# Which pressure brings the minimum direct gap of Al2Ga2Se3S (P3m1) to a set value

At which pressure does Al2Ga2Se3S (P3m1) have a minimum direct gap of 1.938 eV, within 0.003 eV? To find out, we run r2SCAN+D3(BJ) calculations in VASP 6.6.1 at several settings. Here the available settings are 0, 1, 2, 3 and 4 GPa, and results exist for no others.

We begin at 2 GPa and obtain 1.971 eV. That lies above the target. To learn which way to move, we add a run at 0 GPa, which gives 1.937 eV. The result agrees with 1.938 eV to within the tolerance, and no further runs are needed. By interpolation between the runs, the exact target of 1.938 eV corresponds to about 0.06 GPa.